## Finding the strain along [100] under uniaxial stress that gives Al5CoNi4 (P4/mmm) the wanted uniaxial stress

At which strain along [100] under uniaxial stress does the uniaxial stress of Al5CoNi4 (P4/mmm) reach −1.3 GPa, within 0.1 GPa? We answer this with calculations using PET-MAD-S 1.6 in UPET. One practical point before we go on: calculations can be done only at -1, -0.5, +0.5 and +1 %.

The first run, at +0.5 %, gives 0.6 GPa.

So far the value is too high. Here some physics helps: more stretching needs more tensile stress. Following that, we try −1 % and get −1.3 GPa. This falls within the tolerance, so the search is finished.